Search among crystals of space group P-3m1 for a given elastic constant C33

14 crystals of space group P-3m1. Looking for an elastic constant C33 of 98 GPa (within 9 GPa). One calculation per candidate, rigid-ion Morse in LAMMPS 22 Jul 2025.

Volume per atom of the candidates, from earlier calculations:

<table>
<tr><th>candidate</th><th>volume per atom (Å³)</th></tr>
<tr><td>SrCaO2</td><td>15.34</td></tr>
<tr><td>Ba3Ti2SnO9</td><td>13.21</td></tr>
<tr><td>BaSr2Sn3O9</td><td>13.66</td></tr>
<tr><td>Mg3ZnGe2O8</td><td>11.30</td></tr>
<tr><td>BaSr2O3</td><td>18.19</td></tr>
<tr><td>Ca2MgO3</td><td>12.24</td></tr>
<tr><td>Zr2GeO6</td><td>10.38</td></tr>
<tr><td>Ca2ZnO3</td><td>12.05</td></tr>
<tr><td>Ba2SrZr3O9</td><td>14.64</td></tr>
<tr><td>CoNi5O6</td><td>9.25</td></tr>
<tr><td>Ba3ZrTi2O9</td><td>13.42</td></tr>
<tr><td>Ba2SrTi3O9</td><td>12.58</td></tr>
<tr><td>Ba2SrO3</td><td>19.45</td></tr>
<tr><td>Mg3ZnSi2O8</td><td>10.67</td></tr>
</table>

For crystals of space group P-3m1, a larger volume per atom mostly goes with a lower elastic constant C33. That is from earlier results. We use it to pick the next candidate. SrCaO2 first. Result: 232 GPa. Over target, so larger volume per atom next. Candidate Ba2SrO3, volume per atom 19.45 Å³. Result: 91 GPa. The crystal we looked for is found. The search ends.